The search runs over 16 crystals of space group I-4m2. The target volume per atom is 21.781 Å³, within 0.400 Å³. One candidate at a time gets a PBEsol+D3(BJ) calculation in SIESTA 5.4.2. For each candidate, the mean atomic mass is already known. Here it is:

| candidate | mean atomic mass (u) |
|---|---|
| Al3Ga2P5 | 37.53 |
| Zn2HgTe2Se | 110.92 |
| Al2GaN3 | 27.62 |
| Al5As2P3 | 37.77 |
| Al4GaAs3P2 | 46.44 |
| Al3Sb2As | 66.56 |
| Mg5SeS4 | 32.87 |
| Mg2HgTe2Se | 97.23 |
| Zn5SeS4 | 53.41 |
| Al4GaAs3N2 | 43.04 |
| Al3Ga2As5 | 59.50 |
| Ga5As2P3 | 59.14 |
| MgCd4Se5 | 86.88 |
| AlGa2As2P | 57.87 |
| Ga3Sb2As | 87.94 |
| Mg4CdSe3S2 | 51.07 |

Earlier results for crystals of space group I-4m2 show a trend. Those with a higher mean atomic mass mostly have a larger volume per atom. We use this to guide the choice. We start with Al3Sb2As. The result is 26.621 Å³. That is too high. So we want a crystal whose mean atomic mass is lower. We take Al4GaAs3P2, with a mean atomic mass of 46.44 u. It gives 21.672 Å³. This meets 21.781 Å³ within the tolerance. So the search has found its crystal.